The task is to find a crystal with a density of states near the Fermi level of 1.0 states/eV per atom, within 0.1 states/eV per atom, among 13 crystals that contain cerium. The density of states near the Fermi level of each candidate is computed separately with LDA in VASP 6.6.1. The mean nearest-neighbour distance of each candidate is known from earlier calculations and is listed below.

```
candidate           mean nearest-neighbour distance (Å)
CeTe (rock salt)                                   3.10
Ce3Sn (Cu3Au type)                                 3.27
CeTe (zinc blende)                                 3.03
CeInPt (P-62m)                                     2.86
CeTe (CsCl type)                                   3.25
Ce3In (Cu3Au type)                                 3.27
Ce2SiGe (Pmn2_1)                                   2.75
Ce3Al (Cu3Au type)                                 3.19
CeGaNi (P-62m)                                     2.64
CeFe2Si2 (I4/mmm)                                  2.40
Ce3Ga (Cu3Au type)                                 3.16
CeZrNi4 (F-43m)                                    2.58
CeZnSbO (P4/nmm)                                   2.51
```

For crystals that contain cerium, earlier results indicate that the density of states near the Fermi level is mostly higher where the mean nearest-neighbour distance is larger. The choice of candidates follows this trend.

The first candidate is Ce3In. Its density of states near the Fermi level comes out as 3.5 states/eV per atom.

This result is too high. A crystal with a smaller mean nearest-neighbour distance is tried next. That is CeGaNi, with a mean nearest-neighbour distance of 2.64 Å. It gives 1.0 states/eV per atom.

The search therefore ends with this crystal.